### Screening crystals that contain copper for a target band gap

Target: a band gap of 1.505 eV, within 0.090 eV, among 10 crystals that contain copper. Each candidate is calculated separately with MGGAC in VASP. These runs start from structures that r2SCAN had already relaxed. The candidates, with their mean atomic mass, which is known already:

| candidate | structure | mean atomic mass (u) |
|---|---|---|
| Al3Cu2 | P-3m1 | 42 |
| CuCSN | P6_3mc | 30 |
| AlCuS2 | I-42d | 39 |
| CuAg3 | I4/mmm | 97 |
| AlCuO2 | R-3m | 31 |
| ZnCu2SiS4 | Pmn2_1 | 44 |
| AlCuS2 | P1 | 39 |
| BaCu2O2 | I4_1/amd | 59 |
| SrCuAs | P6_3/mmc | 75 |
| Al3Cu12Sn | P-6m2 | 60 |

Among crystals that contain copper, a higher mean atomic mass has mostly gone with a smaller band gap in earlier results, so the search uses that as a guide.

Candidate 1 is AlCuS2 (I-42d), with a band gap of 2.421 eV.

That's too high, so next is a crystal with a higher mean atomic mass: BaCu2O2, at 59 u. It gives 1.531 eV.

This crystal fits the target of 1.505 eV. The search ends here.